### The volume per atom of crystals with the cubic Laves structure that contain ruthenium: a screening study

This search looks among 13 crystals with the cubic Laves structure that contain ruthenium for a volume per atom of 18.57 Å³ within 0.80 Å³. Candidates are taken one by one, and each is calculated with PBE in VASP 6.6.1. The table gives the known mean atomic mass of every candidate.

| candidate | mean atomic mass (u) |
|---|---|
| Rb2Ru | 90.7 |
| Co2Ru | 73.0 |
| Ta2Ru | 154.3 |
| InRu2 | 105.7 |
| Hf2Ru | 152.7 |
| LaRu2 | 113.7 |
| Ti2Ru | 65.6 |
| CuRu2 | 88.6 |
| Pd2Ru | 104.6 |
| TaRu2 | 127.7 |
| Cs2Ru | 122.3 |
| NiRu2 | 86.9 |
| Ru2Sn | 106.9 |

We can use a trend from earlier results for crystals with the cubic Laves structure that contain ruthenium: those with a higher mean atomic mass mostly show a larger volume per atom.

Starting with CuRu2, we obtain 14.89 Å³.

Since the result is below the target, the next candidate should have a higher mean atomic mass. We choose Pd2Ru (104.6 u), which gives 15.51 Å³.

The value is too low. Ru2Sn, whose mean atomic mass is higher at 106.9 u, comes next and gives 17.02 Å³.

The result lies below the target, so we pick Cs2Ru, whose mean atomic mass of 122.3 u is higher. Its result is 40.34 Å³.

This is too high, so we move to a crystal with a lower mean atomic mass: LaRu2, with 113.7 u. It gives 19.10 Å³.

This meets the target: LaRu2 has 19.10 Å³, found in five runs.